**Control of the shear modulus of Zn5TeS4 (I-4m2) by the share of Zn replaced by Cd**

To find where the shear modulus of Zn5TeS4 (I-4m2) equals 22.3 GPa within 0.6 GPa, we vary the share of Zn replaced by Cd and calculate each setting with PET-OMat-S in UPET 0.3.1. We compute this quantity only at 0, 40, 60 and 80 %.

A first calculation at 0 % gives 29.2 GPa. The search starts at one end of the range, where the value turns out too high. The remaining settings all lie on one side, and the run with 60 % returns 19.3 GPa.

A linear estimate from the last two runs puts the target near 42 %, so we run at 40 %, the closest available setting, and obtain 22.3 GPa. The result meets the tolerance, and no further runs are needed.